Out of 14 crystals that contain oxygen, which has a density of 4.2 g/cm³, within 0.2 g/cm³? I computed candidates one after another with SevenNet-l3i5 in SevenNet 0.13.0.

Each candidate's mean atomic mass is known in advance:

\begin{tabular}{lr}
\hline
candidate & mean atomic mass (u) \\
\hline
HfTi3O8 (P-42m) & 38 \\
SnPbO3 (Amm2) & 75 \\
SiO2 (P4\_2/mnm) & 20 \\
Ba2CdWO6 (Fm-3m) & 67 \\
Hf3SiO8 (Immm) & 58 \\
WSO6 (P4mm) & 39 \\
La2MgSiO6 (P4/mmm) & 43 \\
Y2ScAlO6 (R-3) & 35 \\
Li2CdGeO4 (C2/m) & 33 \\
Sr3Ti2O7 (I4/mmm) & 39 \\
IrRuO4 (Cmmm) & 60 \\
Mg4SO3 (Pm-3m) & 22 \\
Sc2Ti2O7 (Fd-3m) & 27 \\
TiTaO4 (Cmmm) & 49 \\
\hline
\end{tabular}

Among crystals that contain oxygen, those with a higher mean atomic mass have mostly had a higher density in earlier results. That guides which candidate to try. First up: Mg4SO3, giving 3.2 g/cm³. Too low. A higher mean atomic mass should help, so the next candidate is Li2CdGeO4, with a mean atomic mass of 33 u. It gives 5.1 g/cm³. Linear estimate: the target sits at a mean atomic mass near 28 u. Of the remaining candidates, Sc2Ti2O7 (27 u) is closest, giving 4.1 g/cm³. That is the one, so no further candidates need to be checked.